We ask at which biaxial strain in the (100) plane the density of HfTi2NbO8 (Pmmm) reaches 5.749 g/cm³, within 0.010 g/cm³, and answer with PBE calculations in Quantum ESPRESSO 7.5. Runs are available at -2, -1, 0, +1 and +2 % and at no other setting.

The search begins at 0 %, which gives 5.906 g/cm³. With the value too high, the study turns to the side that the physics favours, because stretching a crystal usually lowers its density. It runs +1 % and obtains 5.831 g/cm³.

Drawing a straight line through the last two results places the target near +2.1 %. We take +2 %, the nearest setting we can use, and obtain 5.755 g/cm³. The value is close enough to the target, so the search concludes after three runs.